Reaching a target band gap in HfO2 (P2_1/c) by adjusting the pressure

We seek the pressure at which HfO2 (P2_1/c) has a band gap of 7.21 eV, to within 0.02 eV. The answer comes from GLLB-SC calculations run in GPAW. The geometries used here come from an earlier relaxation with PBEsol. Calculations are available only at 0, 3, 6 and 9 GPa.

The first setting tried is 0 GPa. It gives 7.01 eV. The opening run, at an outermost setting, returned a value below the target. All remaining candidates lie on one side of it. The search continues with 3 GPa, which gives 7.10 eV.

Fitting a straight line through the last two runs suggests about 6.7 GPa. At 6 GPa, the nearest available setting, the value is 7.22 eV. This lies within the tolerance of the target, and the search ends.